For a set of 8 crystals that contain antimony, the task is to find one with a minimum direct gap of 0.61 eV, within 0.05 eV. Candidates are calculated one by one with mBJ in VASP. All structures used here had first been relaxed with r2SCAN. Each candidate's mean atomic mass is known in advance and is given in the following table.

\begin{tabular}{lr}
\hline
candidate & mean atomic mass (u) \\
\hline
Na4HgSb2 (R-3m) & 76.6 \\
SrCaGaSbO6 (I-4) & 41.5 \\
ZnSnSb2 (I-42d) & 106.9 \\
In2SbAs (P-4m2) & 106.6 \\
Sn2Sb2Te3S2 (Cm) & 103.1 \\
InAlSb2 (R3m) & 96.3 \\
In3SbAsP (Cm) & 95.4 \\
Al3SbAsP (Cm) & 51.4 \\
\hline
\end{tabular}

Earlier results for crystals that contain antimony show that those with a higher mean atomic mass mostly have a smaller minimum direct gap. This was used to guide the choice of the next candidate. Starting with Na4HgSb2, the calculated minimum direct gap is 1.71 eV. Too high, so a crystal with a higher mean atomic mass is tried: Sn2Sb2Te3S2, at 103.1 u, which gives 0.39 eV. A linear estimate from the last two results points to a mean atomic mass of about 98.7 u. The closest remaining candidate is InAlSb2, with 96.3 u, which gives 1.00 eV. From the results so far and the rule that guided the search, the wanted crystal should have a mean atomic mass between 96.3 u and 103.1 u. None of the untried candidates lies in this range. The closest result was that of Sn2Sb2Te3S2, with 0.39 eV.